# The mean nearest-neighbour distance of AlSb (zinc blende) as a function of biaxial strain in the (001) plane

Target: a mean nearest-neighbour distance of 2.657 Å for AlSb (zinc blende), within 0.002 Å. Setting: biaxial strain in the (001) plane. Method: r2SCAN+rVV10 in VASP 6.6.1. Calculations are available only at -4.5, -3, -1.5 and 0 %.

We start at -3 %. This gives 2.644 Å. So far the value is too low. The next setting is 0 %, chosen because stretching a crystal usually moves its atoms apart. It gives 2.671 Å. A straight line through the last two points meets the target near -1.6 %. We take -1.5 %, the nearest setting, which gives 2.657 Å. It matches the target of 2.657 Å within the tolerance. No further runs are needed.